The share of Se replaced by S at which AlAgSe2 (I-42d) reaches the wanted formation energy

The aim was a formation energy of -0.5693 eV/atom for AlAgSe2 (I-42d), within 0.0100 eV/atom, by adjusting the share of Se replaced by S. All runs were PBEsol calculations in the unnamed plane-wave code. The calculations can only be run at 0, 25, 50, 75 and 100 %.

I started at 25 %, which gave -0.6191 eV/atom.

That is below the target. To see which way the value moves, a second run was needed, and at 0 % it gave -0.5727 eV/atom.

That falls within the tolerance, so no further runs were needed.